This study addressed the biaxial strain in the (001) plane required for a band gap of 3.65 eV in Na2TaNbO6 (P4/mmm), within 0.01 eV. The band gap was calculated with HSE06@PBE using GPAW. The geometries were taken from an earlier relaxation with PBE. Only the settings -3, -2, -1 and 0 % were available for the calculations.

The starting point was 0 %, with a result of 3.53 eV. An extreme setting was used first, and its result was too low. This left settings on one side only. Of these, −2 % was calculated next, with a result of 3.61 eV. Drawing a straight line through the last two points gave an estimate of about −3.0 %. The nearest available setting was −3 %, which gave 3.65 eV. With this value within the tolerance, the search ended.